For SrS (rock salt), the minimum direct gap depends on biaxial strain in the (001) plane. The aim is a value of 2.960 eV, within 0.005 eV. The calculations are done with PBE+D3(BJ) in GPAW. The settings at which a calculation may be performed are restricted to -1.5, -0.75, 0, +0.75 and +1.5 %.

The first run is at -1.5 %. It gives 2.866 eV. The first value was too low. It came from a setting at the end of the range. Every other setting lies on the same side. We try -0.75 % and get 2.908 eV.

The last two runs give a straight line. That line hits the target at roughly +0.18 %. So the next run is at 0 %. It yields 2.946 eV. The last change helped but fell short. Continue in the same direction to +0.75 %. There the value is 2.961 eV. The value is close enough to the target. No further runs are needed.